Finding the pressure that gives HfWO5 (I4mm) the wanted lattice parameter c

The task here is to find the pressure at which HfWO5 (I4mm) has a lattice parameter c of 9.55 Å, allowing 0.04 Å either way. The calculations use PET-OMAD-S in UPET. For this question, I am limited to 0, 4, 8 and 12 GPa.

I begin at 8 GPa, which gives 9.10 Å. My result is too low at this point. Since pressure usually shortens the lattice parameters, the next setting should be 0 GPa. It gives 9.63 Å.

I now know the target lies between the results at 0 GPa and 8 GPa. Trying 4 GPa, between those two, I get 9.42 Å. Neither 0 GPa nor 4 GPa gives a result within the tolerance, although the target of 9.55 Å lies between them and no setting is available in between. The closest is 0 GPa with 9.63 Å. Interpolating linearly, I estimate that the target is reached at about 1.5 GPa.